A beginner's guide to choosing among crystals of four elements by formation energy

Using PBEsol in SIESTA 5.4.2, we calculate the formation energy of one candidate at a time, looking among 14 crystals of four elements for one that gives -1.64 eV/atom within 0.08 eV/atom. Here is the volume per atom for each candidate, as found in earlier calculations.

```json
[
  {"candidate": "MgGeAsP", "structure": "I2_12_12_1", "volume per atom (Å³)": 23.75},
  {"candidate": "TiGeSnC", "structure": "P3m1", "volume per atom (Å³)": 18.56},
  {"candidate": "ZnGeSeC", "structure": "I2_12_12_1", "volume per atom (Å³)": 16.86},
  {"candidate": "CoNi2PdSi8", "structure": "Cm", "volume per atom (Å³)": 13.59},
  {"candidate": "GaBSbAs", "structure": "P3m1", "volume per atom (Å³)": 19.89},
  {"candidate": "Ga2CdSiAs4", "structure": "I-42m", "volume per atom (Å³)": 23.47},
  {"candidate": "Hg4Te2SeS", "structure": "Cm", "volume per atom (Å³)": 30.83},
  {"candidate": "TiTaV2Si4", "structure": "Pmm2", "volume per atom (Å³)": 14.04},
  {"candidate": "InAu2SnSb", "structure": "P3m1", "volume per atom (Å³)": 23.98},
  {"candidate": "ScFe2RuO6", "structure": "R3", "volume per atom (Å³)": 10.40},
  {"candidate": "AlGa2InSb4", "structure": "Pmm2", "volume per atom (Å³)": 30.64},
  {"candidate": "ZrHf2VO8", "structure": "C2/m", "volume per atom (Å³)": 10.28},
  {"candidate": "LiGaHg2Te4", "structure": "I-4", "volume per atom (Å³)": 31.18},
  {"candidate": "InAgSnO4", "structure": "Pmc2_1", "volume per atom (Å³)": 13.18}
]
```

Among crystals of four elements, earlier results show that the formation energy is mostly higher when the volume per atom is larger. This guides our choice of candidate.

1. The first candidate is InAgSnO4, and its formation energy comes out as -1.21 eV/atom.
2. The result is above the target. Following the rule of thumb, we move to a smaller volume per atom and choose ZrHf2VO8 (10.28 Å³), which gives -3.33 eV/atom.
3. We are below the target, so we go to ScFe2RuO6, whose volume per atom of 10.40 Å³ is larger. This gives -1.84 eV/atom.

The search is now finished, and it has not found the crystal we were after. From the rule behind the search and the values computed so far, the volume per atom should fall between 10.40 Å³ and 13.18 Å³. Checking the remaining candidates shows that none of them is in this range. The nearest result came from ScFe2RuO6, at -1.84 eV/atom.